This entry records a search among 12 crystals that contain oxygen for one with a volume per atom of 11.0 Å³, to within 0.2 Å³. Candidates are calculated one after another using r2SCAN in VASP.

As a guide, the mean atomic mass of each candidate is tabulated below.

| candidate | mean atomic mass (u) |
|---|---|
| Na5H7Se4O18 (P-1) | 21 |
| SrPt2PbO6 (P-6m2) | 78 |
| CoNi2O4 (spinel) | 34 |
| SrCaO2 (P-3m1) | 40 |
| ZrHfPb2O6 (P4mm) | 78 |
| BaSrHfNbO6 (F-43m) | 59 |
| Ti3VO8 (C222) | 27 |
| NbCuO3 (R-3c) | 41 |
| TaNb2CO2 (Cm) | 68 |
| LaLuSc2O6 (P4/mmm) | 50 |
| ZnH2SO5 (P-1) | 20 |
| Y3VO6 (P-62m) | 41 |

The choice is guided by a trend seen in earlier results for crystals that contain oxygen: where the mean atomic mass is higher, the volume per atom is mostly larger as well.

The search began with TaNb2CO2. Its volume per atom came out as 11.4 Å³. The result exceeds the target. The next candidate is therefore BaSrHfNbO6, whose mean atomic mass is lower at 59 u. Its result was 13.8 Å³. The rule of thumb did not hold for BaSrHfNbO6, whose result lies further from the target. The mean atomic mass alone is not decisive, so the search proceeds. As the value is too high, the search moved to a lower mean atomic mass, choosing CoNi2O4 (34 u). The calculation gave 9.6 Å³. As the value is too low, the search moved to a higher mean atomic mass, choosing NbCuO3 (41 u). The calculation gave 11.0 Å³. The result matches the target of 11.0 Å³, so this is the crystal that was looked for. The search took four runs.